This search looks for the share of Ti replaced by Zr that brings the lattice parameter a of Sc4Ti3O12 (R-3) to 5.3659 Å (tolerance 0.0080 Å). Calculations use PBE in VASP. The available settings are limited to 0, 33.3, 66.7 and 100 %, and the answer must be sought among these.

At 100 % the first run comes out at 5.3958 Å.

Since the first run already used an extreme setting and its value was too high, the search can only move one way. 33.3 % is next and gives 5.2547 Å.

Target is somewhere between 33.3 % and 100 %. A run at 66.7 %, between the two, gives 5.3637 Å.

That is within the tolerance, so the search stops here after three runs.

If we interpolate between the runs, the exact value of 5.3659 Å falls at about 69.0 %.